The goal is to find the pressure at which the mean nearest-neighbour distance of KNaZn2F6 (Fm-3m) comes to 2.185 Å, give or take 0.004 Å. The tool for this is PBE, run in GPAW. The calculations could be run only at 0, 3, 6, 9 and 12 GPa.

We start at 12 GPa. The result is 2.124 Å. So far the value is too low. Physics tells us that pressure usually brings the atoms closer together. That points the search toward 9 GPa. The run there gives 2.142 Å. The last two runs define a straight line. It hits the target at roughly 1.8 GPa. At 3 GPa, the nearest setting, the value is 2.186 Å. It lies within the tolerance of the target. No further run is needed.

All of the calculations described so far appear below. They are listed in the order they were run.

```
pressure (GPa)  mean nearest-neighbour distance (Å)
12                                            2.124
9                                             2.142
3                                             2.186
```